This search concerned the share of N replaced by C needed for InN (wurtzite) to reach a lattice parameter c of 5.820 Å, within 0.006 Å. The lattice parameter c was calculated with PBE, using VASP. The calculations were restricted to the settings 0, 5.56, 12.5 and 25 %, and no other values were accessible.

A first run was made at 12.5 % and gave 5.838 Å. The value was too high. Since one run alone did not show which way to go, a second run followed at 5.56 %, giving 5.817 Å. The search was therefore finished, having reached 5.820 Å within the tolerance. Interpolating between the runs, exactly 5.820 Å would have been reached at about 6.55 %.